At what biaxial strain in its plane does the mean nearest-neighbour distance of BiSbTe2Se (single layer) reach 2.972 Å, to within 0.003 Å? In this example we answer that question with PBEsol calculations in Quantum ESPRESSO. Each calculation has to use one of the settings listed here: -3, -1.5, 0, +1.5 and +3 %.

We begin at +3 %, which gives 3.024 Å. At the moment the value is too high. It helps to recall that stretching a crystal usually moves its atoms apart. Following this, we choose 0 %, and the result is 2.996 Å. A linear estimate from the last two runs points to about -2.6 %. The nearest setting we can use is -3 %, and it gives 2.971 Å. The result is close enough to the target value of 2.972 Å, so no further runs are needed.